**Which of the crystals of three elements has the wanted Debye temperature**

The task was to find a crystal with a Debye temperature of 78.33 K, within 10.00 K, among 12 crystals of three elements. Calculations used PET-OMat-S in UPET, one crystal after another. Each candidate had a volume per atom from previous calculations. These values are listed below.

```json
[
  {"candidate": "Fe5Ni4Pt", "structure": "P4/mmm", "volume per atom (Å³)": 11.832},
  {"candidate": "Co3Ni2Ru", "structure": "Pmmm", "volume per atom (Å³)": 11.389},
  {"candidate": "Al8Ge5B", "structure": "R-3m", "volume per atom (Å³)": 20.783},
  {"candidate": "TiNiSi", "structure": "P-62m", "volume per atom (Å³)": 13.174},
  {"candidate": "InAuP2", "structure": "P-4m2", "volume per atom (Å³)": 23.233},
  {"candidate": "LiIn3Pt2", "structure": "R3m", "volume per atom (Å³)": 21.851},
  {"candidate": "ZrHf2V", "structure": "Imm2", "volume per atom (Å³)": 20.557},
  {"candidate": "ZnTl2Br4", "structure": "P2_1", "volume per atom (Å³)": 36.613},
  {"candidate": "NiCuRu2", "structure": "Pmmm", "volume per atom (Å³)": 12.652},
  {"candidate": "In4Ni5Sn", "structure": "Cm", "volume per atom (Å³)": 16.989},
  {"candidate": "VOsSb", "structure": "half-Heusler", "volume per atom (Å³)": 18.785},
  {"candidate": "Ti2NiRu", "structure": "P4/mmm", "volume per atom (Å³)": 14.115}
]
```

The choice followed earlier results for crystals of three elements. In these, the Debye temperature was mostly lower where the volume per atom was larger.

The search began with Fe5Ni4Pt, which gave 435.64 K.

Above the target. A crystal with a larger volume per atom was needed. We took InAuP2 (23.233 Å³), which gave 198.53 K.

Too high. The next candidate needed a larger volume per atom. ZnTl2Br4 had 36.613 Å³ and gave 81.25 K.

This was the crystal we were looking for. The search stopped.